### Finding the strain along [11-20] under uniaxial stress that gives Mg3Zn3SeS5 (P3m1) the wanted mean nearest-neighbour distance

The question here is which strain along [11-20] under uniaxial stress gives Mg3Zn3SeS5 (P3m1) a mean nearest-neighbour distance of 2.3876 Å, within 0.0004 Å, and we settled it with PET-MAD-S 1.6 calculations in UPET 0.3.1. The available runs are restricted to -2.25, -1.5, -0.75 and 0 %, and intermediate settings were not computed.

The search began at 0 %, where the value is 2.3906 Å.

It is known that stretching a crystal usually moves its atoms apart. As the value so far is too high, the search turned to -1.5 %, where the result was 2.3850 Å.

The last two runs, joined by a straight line, suggest roughly -0.80 %, and the nearest setting we could use, -0.75 %, yields 2.3878 Å.

That is close enough to the target, 2.3876 Å, and the search stops here after three runs.